# Finding, among crystals of space group Imm2, a crystal that meets a required minimum direct gap

Among 11 crystals of space group Imm2, we look for one whose minimum direct gap comes to 0.26 eV within 0.06 eV, calculating the minimum direct gap with LDA in GPAW 26.7.0 for one candidate after another.

For each of the candidates, the mean nearest-neighbour distance has been determined in previous calculations. The values are as follows.

| candidate | mean nearest-neighbour distance (Å) |
|---|---|
| Al2GaSb2P | 2.4512 |
| In3AsP2 | 2.5307 |
| MgZn2Se3 | 2.4280 |
| SiGe | 2.3741 |
| Zn3SeS2 | 2.3054 |
| MgZn2S3 | 2.3104 |
| Sc2GeTe2Se2 | 2.6701 |
| Al3AsP2 | 2.3664 |
| Si2Ge | 2.3547 |
| Si2Sn | 2.4163 |
| Ga3AsP2 | 2.3651 |

Earlier results for crystals of space group Imm2 show that those with a larger mean nearest-neighbour distance mostly have a smaller minimum direct gap. This guides the choice among the candidates. The search starts with Sc2GeTe2Se2, and the result is 0.16 eV. The value is below the target, and the next candidate is therefore In3AsP2, whose mean nearest-neighbour distance of 2.5307 Å is smaller. Its result is 0.26 eV. This is the crystal that was sought, and the search ends here.